**Searching crystals of four elements for a wanted transverse speed of sound**

To find which of 9 crystals of four elements has a transverse speed of sound of 2.231 km/s, within 0.040 km/s, we run Stillinger-Weber calculations in LAMMPS 22 Jul 2025 on one candidate at a time. Here is the mean nearest-neighbour distance of each candidate, as found in earlier calculations.

| candidate | structure | mean nearest-neighbour distance (Å) |
|---|---|---|
| Zn6Cd2SeS7 | Cm | 2.374 |
| Zn5HgSe2S4 | P3m1 | 2.378 |
| Cd2Hg2Te3Se | R3m | 2.732 |
| Zn3HgSeS3 | R3m | 2.397 |
| Zn5CdTeS5 | P3m1 | 2.391 |
| Zn5HgTe4Se2 | P3m1 | 2.563 |
| CdHgTeS | R3m | 2.600 |
| Cd4Te2SeS | P-42m | 2.633 |
| Zn3CdTe2Se2 | P3m1 | 2.552 |

We can use a trend from earlier results: in crystals of four elements, a larger mean nearest-neighbour distance usually comes with a lower transverse speed of sound.

1. The calculation for Zn5HgSe2S4, the first candidate, gives 2.373 km/s.
2. Too high. We pick a crystal with a larger mean nearest-neighbour distance, Zn3HgSeS3 (2.397 Å), and get 2.455 km/s.
3. Against the rule of thumb, Zn3HgSeS3 took us away from the target. The mean nearest-neighbour distance alone does not decide the result, so the search goes on. Since the value is too high, the next candidate has a larger mean nearest-neighbour distance: Zn3CdTe2Se2 with 2.552 Å, giving 2.237 km/s.

This is the crystal we were looking for.